Which of these 9 films that contain carbon has a surface energy of 0.53 J/m², within 0.10 J/m²? We calculate the surface energy with r2SCAN+D3(BJ) in the unnamed code, one candidate at a time. The table below lists the mean nearest-neighbour distance of each candidate, taken from earlier calculations.

| candidate | crystal structure | film | mean nearest-neighbour distance (Å) |
|---|---|---|---|
| CO2(001) | P4_12_12 | 16.9 Å | 1.35 |
| TiV2C2(11-20) | R-3m | 8.8 Å | 1.97 |
| SiC(100) | C2/m | 10.0 Å | 1.72 |
| Mg3RuC4(100) | Immm | 3.4 Å | 1.76 |
| HfTaNbC3(010) | Imm2 | 4.5 Å | 2.17 |
| TaNbC2(110) | P4/mmm | 8.9 Å | 2.13 |
| CdCN2(11-20) | R-3m | 15.9 Å | 1.50 |
| TaC(110) | rock salt | 14.1 Å | 2.17 |
| Ag2CO3(001) | P2_1/m | 14.8 Å | 1.58 |

We can use what is known about films that contain carbon. In earlier results, those with a larger mean nearest-neighbour distance mostly had a higher surface energy, and we choose the next candidate accordingly.

We begin with Mg3RuC4(100), which gives 1.45 J/m². Too high. We therefore choose Ag2CO3(001), with a smaller mean nearest-neighbour distance of 1.58 Å, and obtain 0.72 J/m². The linear estimate gives a mean nearest-neighbour distance of about 1.53 Å. The nearest candidate left is CdCN2(11-20), whose mean nearest-neighbour distance is 1.50 Å, and its result is 0.71 J/m². That is too high, so we turn to a crystal with a smaller mean nearest-neighbour distance: CO2(001), with 1.35 Å. It gives −0.40 J/m². After four runs, the search ends without a match. The results so far, together with the rule that guided the search, place the wanted crystal at a mean nearest-neighbour distance between 1.35 Å and 1.50 Å, but none of the untried candidates falls in that range. The closest result was that of CdCN2(11-20), at 0.71 J/m².